Target electron affinity of Li2O (antifluorite) via control of thickness of a film with (110) faces

Target: electron affinity of Li2O (antifluorite) equal to 1.06 eV, tolerance 0.01 eV. Variable: thickness of a film with (110) faces. Method: PBE+D3(BJ). Program: SIESTA. Runs are available only at the following settings: 4.9, 8.2, 11.5 and 14.7 Å.

First run: setting 8.2 Å, result 1.14 eV. This is above the target. One run does not show in which direction to move, so a second run is made at 14.7 Å. It gives 1.03 eV. A setting between 8.2 Å and 14.7 Å is required, so the next run is at 11.5 Å. The value obtained is 1.06 eV. The search is terminated: the tolerance is satisfied after three runs.